# Search among crystals of space group Pm that contain nitrogen for a wanted band gap

Target band gap 1.50 eV, tolerance 0.10 eV, among 13 crystals of space group Pm that contain nitrogen. Calculations one candidate at a time, r2SCAN in the unnamed plane-wave code. Earlier calculations give the following mean nearest-neighbour distance for the candidates.

```
candidate       mean nearest-neighbour distance (Å)
Y2ScIn3N6                                    2.1741
Cu2SeC2SN2                                   1.4885
SiGeSnN4                                     1.8150
Sc4GaInN6                                    2.2092
TiSi2Ge3N8                                   1.7817
Sc4AlGaIn4N10                                2.2195
ZrSi2Ge3N8                                   1.7907
AlGa2As2N                                    2.1607
Ge2SiN4                                      1.7818
HfSi2Ge3N8                                   1.7892
Y3AlN4                                       2.0875
Al4Ga2In2As5N3                               2.1338
ZrSi2N4                                      1.7881
```

Among crystals of space group Pm that contain nitrogen, those with a larger mean nearest-neighbour distance have mostly had a smaller band gap in earlier results. The choice follows this trend.

Starting with Y3AlN4, the band gap comes out as 2.21 eV.

The result is too high. The next candidate is Sc4GaInN6, with a larger mean nearest-neighbour distance of 2.2092 Å. It gives 1.44 eV.

That matches the target within tolerance. The search ends with this crystal.